Target: mean nearest-neighbour distance of ZnS (zinc blende) equal to 2.349 Å within 0.002 Å, varying biaxial strain in the (001) plane. Method PBE, code Quantum ESPRESSO 7.5. Only -1.5, 0, +1.5 and +3 % can be run, and nothing in between.

The initial calculation at 0 % gives 2.353 Å. Current result: too high. Stretching a crystal usually moves its atoms apart, so the correction points one way, and -1.5 % is the next run. It gives 2.344 Å. No setting hits the target. -1.5 % and 0 % are neighbours and bracket 2.349 Å, but neither result is within the tolerance. The closest is 0 %, at 2.353 Å. Linear interpolation between the two puts the target at about -0.7 %.